Finding the pressure that gives PdTe2 (CdI2 type) a chosen Fermi velocity

For PdTe2 (CdI2 type), we need the pressure at which its Fermi velocity comes to 6.62 ×10⁵ m/s within 0.03 ×10⁵ m/s. We find it with PBE runs in Elk 10.4.9. Structural relaxation was done separately, with r2SCAN. Only the settings 0, 1.5, 3 and 6 GPa are available for runs.

The first run, at 0 GPa, gives 6.38 ×10⁵ m/s. Starting from an extreme setting left just one direction open once the first value proved too low. Next in line is 3 GPa, which yields 6.77 ×10⁵ m/s.

A straight line through the last two runs reaches the target at about 1.8 GPa. The nearest available setting is 1.5 GPa, which gives 6.61 ×10⁵ m/s. That is close enough to the target of 6.62 ×10⁵ m/s, and the search stops here.